Of 15 crystals of space group C2/m that contain nitrogen, one is sought whose formation energy comes to −1.405 eV/atom, within 0.060 eV/atom. Each candidate is calculated in turn with PBEsol in the unnamed code. Earlier calculations give the mean nearest-neighbour distance of each candidate:

```
candidate,mean nearest-neighbour distance (Å)
Y3Sc2GaN6,2.248
Y3Sc2InN6,2.285
Sc4Ga3N7,2.099
ZrHfTiN3,2.180
Ti3Al2N5,2.037
ZnCd2C3N6,1.498
Sc3Al2BN6,1.822
Sc4AlN5,2.169
Ca3ZrHf2N6,2.285
WMo2N3,2.155
Ti3Cr2N5,2.015
Co2NF,1.983
Y3Sc2AlN6,2.225
YScGa6N8,2.051
ZrMo3N4,2.094
```

Earlier results for crystals of space group C2/m that contain nitrogen show that those with a larger mean nearest-neighbour distance mostly have a lower formation energy. This guides the choice among the candidates.

1. The search starts with Sc4AlN5, which gives −1.862 eV/atom.
2. To raise the result, a crystal with a smaller mean nearest-neighbour distance is taken: Ti3Cr2N5 (2.015 Å). Its result is −1.381 eV/atom.

This crystal meets the target of −1.405 eV/atom within the tolerance and is the one that was looked for.